Calculations with PBEsol in Quantum ESPRESSO 7.5 are used to answer one question: at which share of Re replaced by V does AlRe3 (Fm-3m) reach a mean nearest-neighbour distance of 2.593 Å, within 0.003 Å? Not every setting can be computed. The runs are limited to 0, 33.3, 66.7 and 100 %.

Our first run is at 33.3 %. It yields 2.628 Å. The result is too high, but one point alone does not show the direction. A second run at 0 % gives 2.648 Å.

From the last two points, a straight line predicts the target at roughly 92 %. At 100 %, the nearest available setting, we get 2.593 Å. This meets the target of 2.593 Å within the tolerance. The search took three runs.